Here the question is which of 13 crystals that contain fluorine reaches a band gap of 7.646 eV within 0.200 eV, answered by calculating one candidate at a time with r2SCAN+rVV10 in VASP. Structural relaxation had been carried out separately with PBE+D3(BJ), prior to the calculations reported here. Already available for all candidates is the mean atomic mass, as listed here.

| candidate | mean atomic mass (u) |
|---|---|
| LuAgPF (R3m) | 83.2 |
| TaSbAs2F2 (P-6m2) | 81.8 |
| YF3 (Immm) | 36.5 |
| Au2IF (Amm2) | 135.0 |
| TaSbF8 (Cmmm) | 45.5 |
| CdF2 (rutile) | 50.1 |
| TaSbF (P3m1) | 107.2 |
| TaAsF (P3m1) | 91.6 |
| Ca2SnPbF8 (P4mm) | 46.5 |
| TaBiF8 (Cmmm) | 54.2 |
| HgPbF6 (P4/mmm) | 65.2 |
| SnSbF (P-6m2) | 86.5 |
| InH4NF4 (I4/mcm) | 20.9 |

In earlier results for crystals that contain fluorine, a higher mean atomic mass usually came with a smaller band gap. Candidates were selected with this in mind.

For TaSbF, the first candidate, the result is 0.000 eV. Since the value falls short, a candidate with a lower mean atomic mass comes next. That is YF3 (36.5 u), which gives 7.777 eV. This crystal is therefore the one sought, and the search ends here.